We ask at which biaxial strain in the (111) plane the volume per atom of BaSrTi2O6 (Fm-3m) reaches 12.61 Å³, within 0.04 Å³. PET-MAD-S 1.6 calculations in UPET answer this. Calculations are available only at 0, +1, +2 and +3 %.

The first run, at 0 %, gives 12.35 Å³. The value so far is too low. Since stretching a crystal usually gives it more volume, the next run uses +1 %. It gives 12.53 Å³.

The direction is right. The step was not large enough, so we continue to +3 %. It gives 12.90 Å³. The target lies between the results at +1 % and +3 %. The next run, at +2 %, gives 12.72 Å³. Between the neighbouring settings +1 % and +2 %, the result passes through the target of 12.61 Å³. Neither setting is within the tolerance. The nearest result is 12.53 Å³ at +1 %. By linear interpolation, the target would be reached at about +1.4 %.